The task is to find the share of Ge replaced by C giving SiGe (Imm2) a lattice parameter c of 4.8098 Å, to within 0.0500 Å. Runs are done with PBEsol in GPAW. Calculations can be run at 0, 16.7, 66.7, 83.3 and 100 % and at no other settings.

The first run, at 100 %, gives 4.5081 Å. Since the first run, at an extreme setting, came out too low, settings on only one side are left. Next: 83.3 %, giving 4.6308 Å. A linear estimate from the last two runs puts the target near 59 %. We run at 66.7 %, the closest available setting, and get 4.8408 Å. That lies within tolerance of the target of 4.8098 Å. The search ends after three runs.

Summary of all runs so far, in the order they were made:

| share replaced (%) | c (Å) |
|---|---|
| 100 | 4.5081 |
| 83.3 | 4.6308 |
| 66.7 | 4.8408 |